**Which of the crystals of space group P3m1 reaches the wanted Young's modulus?**

This page follows a search among 12 crystals of space group P3m1 for a Young's modulus of 60.6 GPa, within 3.0 GPa. Each candidate gets its own r2SCAN+D3(BJ) calculation in GPAW. For each candidate, we already know the volume per atom from previous calculations. The table collects these values.

```
candidate   volume per atom (Å³)
In2TeSe                   32.353
ZrHfS4                    22.735
Al3BAs2P2                 19.280
AlGaInP3                  21.911
AlGaIn2Te4                33.128
GaIn3Se4                  28.171
HfPtS4                    20.895
SnSeS                     24.497
In4Se3S                   28.487
Zn3HgSe2S2                22.288
LaInTe3                   38.094
ZnCd2Te2S                 29.023
```

Among crystals of space group P3m1, a larger volume per atom mostly goes with a lower Young's modulus, according to earlier results. This guides which candidate we try.

We start with AlGaIn2Te4, which gives 36.6 GPa. This is too low, so we move to a crystal with a smaller volume per atom: ZnCd2Te2S, with 29.023 Å³. It gives 38.3 GPa. Since the value is too low, we try SnSeS, which has a smaller volume per atom (24.497 Å³). It gives 53.5 GPa. Fitting a straight line to the last two results gives about 22.383 Å³ for the volume per atom. The closest candidate left is Zn3HgSe2S2 (22.288 Å³), which yields 68.9 GPa. From the last two points, a straight line gave about 23.479 Å³ for the volume per atom at the target. ZrHfS4, with 22.735 Å³, was nearest among those left and gave 59.0 GPa. The search therefore ends with this crystal as the one we are looking for.